The aim is to find, by calculation with PBE in the unnamed code, the pressure for which the lattice parameter a of Si2GeSn (P3m1) equals 4.0499 Å within 0.0080 Å. Calculations are available at 0, 1, 2 and 4 GPa and at no other settings.

The first run, at 0 GPa, gives 4.1140 Å. So far the result is too high. It is known that pressure usually shortens the lattice parameters, and this points the search toward 2 GPa. The value there is 4.0714 Å. Since the value moved towards the target without getting there, 4 GPa, further in the same direction, is tried next and gives 4.0320 Å. No available setting meets the target of 4.0499 Å within the tolerance. It lies between the results for 2 GPa and 4 GPa, which are neighbours, and the nearer one is 4 GPa, giving 4.0320 Å. Joining the two results by a straight line gives about 3.1 GPa.